# Finding the biaxial strain in the (010) plane that gives PdPt2IrSi4 (Pm) a specified volume per atom

For PdPt2IrSi4 (Pm), the biaxial strain in the (010) plane is sought at which the volume per atom equals 14.67 Å³ within a tolerance of 0.01 Å³. The calculations are done with PET-OMAD-S in UPET. Runs are possible at -1, 0, +1 and +2 %, and at no intermediate or other setting.

Starting at 0 %, the calculation gives 14.58 Å³.

The current value is too low. It is known that stretching a crystal usually gives it more volume, so the search continues with +1 %, which yields 14.67 Å³.

This is within the tolerance, and the search ends here.